For Be4CdTe5 (I-4m2), we want a volume per atom of 24.17 Å³ (within 0.01 Å³) and ask which strain along [001] under uniaxial stress gives it. Calculations with PBEsol in the unnamed code were used to find out. Our choice was restricted to the settings we could actually run, which were -1.6, -0.8, 0, +0.8 and +1.6 %.

The run at -0.8 % comes out at 24.10 Å³.

Since stretching a crystal usually gives it more volume and our value was too low, it made sense to try 0 % next. That run gave 24.17 Å³.

This is close enough to 24.17 Å³, and we are done after two runs.